Searching among crystals that contain zinc for a crystal with a chosen mean nearest-neighbour distance

The search covers 14 crystals that contain zinc and looks for a mean nearest-neighbour distance of 2.343 Å, allowing 0.030 Å. Candidates are calculated singly with LDA, using GPAW 26.7.0. The table below gives the mean atomic mass of each candidate, which is available before the search begins.

```
candidate             mean atomic mass (u)
Mg2Zn2SeS3 (P3m1)                    44.32
Zn2CdSe3 (P3m1)                      80.01
CaZnO2 (P-4m2)                       34.36
LiZnPtSn (F-43m)                     96.53
LiZnSb (P6_3mc)                      64.69
TiZnPt2 (Heusler)                   125.85
Zn5Al3 (F222)                        50.98
CaZn2As2 (P-3m1)                     64.14
Ca2Zn2SeS3 (P3m1)                    48.26
YZnPb (half-Heusler)                120.50
LiZnCu2 (Heusler)                    49.85
Zn6TeSe5 (R3)                        76.23
Sr3CaZn2N4 (Amm2)                    48.97
MgZnTe2 (P3m1)                       86.22
```

In earlier results for crystals that contain zinc, crystals whose mean atomic mass is higher mostly have a mean nearest-neighbour distance that is larger, which serves as a guide for the selection.

The first calculation, for Ca2Zn2SeS3, yields 2.395 Å. With the last result too high, Mg2Zn2SeS3 is chosen next for its lower mean atomic mass of 44.32 u. Its calculation gives 2.338 Å. The result matches the target of 2.343 Å within the tolerance, so the search stops with this crystal.